The task is to find the pressure that gives CaF2 (fluorite) a minimum direct gap of 8.667 eV. The result may differ from the target by 0.020 eV. Each run uses r2SCAN in VASP 6.6.1. Runs can be carried out at 0, 2, 4 and 8 GPa and at no other settings.

The first run is at 0 GPa. It gives 8.208 eV. The first run was made at a setting at one end of the range, and its value was too low, so only settings on one side remain. The next run therefore uses 4 GPa, which gives 8.454 eV. By a linear estimate, the target lies at about 7.5 GPa. We take the nearest available setting, 8 GPa. The result is 8.673 eV. The result falls inside the tolerance. The search is complete.